# Working out the biaxial strain in the (001) plane needed for a given strain normal to the plane in GaB2N3 (Imm2)

We used Quantum ESPRESSO 7.5 with PBEsol to work out which biaxial strain in the (001) plane gave GaB2N3 (Imm2) a strain normal to the plane of -0.873 %, allowing 0.100 % either way. Only the settings -1.6, -0.8, +0.8 and +1.6 % are admissible for the calculations.

Our first try was at -1.6 %, which came out at 1.061 %. At this point the value was too high. We knew that a crystal that is stretched in a plane usually gets thinner across it, so we moved to -0.8 %, which gave 0.533 %. We drew a straight line through the last two points, which hit the target near +1.33 %. We ran at +1.6 %, the closest setting we had, and got -1.081 %. The target lay between the results at -0.8 % and +1.6 %, so the next run was at +0.8 %, between the two. It gave -0.537 %. So the search ended without a setting that hit -0.873 %. The results for +0.8 % and +1.6 % sat on either side of it, and no setting lay between those two. Neither was within the tolerance. The nearer was +1.6 %, giving -1.081 %. By linear interpolation the target would have been reached at about +1.29 %.